The question addressed here is which strain along [0001] under uniaxial stress gives TiSiC2 (P3m1) a volume per atom of 11.74 Å³, with a tolerance of 0.01 Å³. The answer is obtained from PET-MAD-S 1.6 calculations in UPET 0.3.1. The set of admissible settings is restricted to -1, -0.5, 0, +0.5 and +1 %.

The search begins at +1 %, where the result is 11.77 Å³.

With the value too high, the relation that stretching a crystal usually gives it more volume determines the side on which to continue. The run at 0 % returns 11.71 Å³.

On a linear estimate from the last two runs, the target lies near +0.50 %. The closest setting available is +0.5 %, and the result there is 11.74 Å³.

This value agrees with the target of 11.74 Å³ within the tolerance, so no further run is required.

All runs discussed in this section are collected in the following table, ordered as they were made.

```
strain (%)	volume per atom (Å³)
1	11.77
0	11.71
0.5	11.74
```